For CaSO4 (F-43m), I searched for the pressure that sets its band gap to 5.16 eV, within 0.01 eV, using PBEsol in Quantum ESPRESSO. The settings available to me were limited to 0, 1, 2 and 3 GPa.

The first calculation, at 3 GPa, comes out at 5.29 eV. At the edge of the available range, the first setting gives a value above the target. The search is thus restricted to one side. Setting 1 GPa is tried next and yields 5.21 eV. Drawing a straight line through the last two results, I expect the target near -0.2 GPa. I ran the closest available setting, 0 GPa, and got 5.16 eV. That is close enough to the target of 5.16 eV, so the search ends after three runs.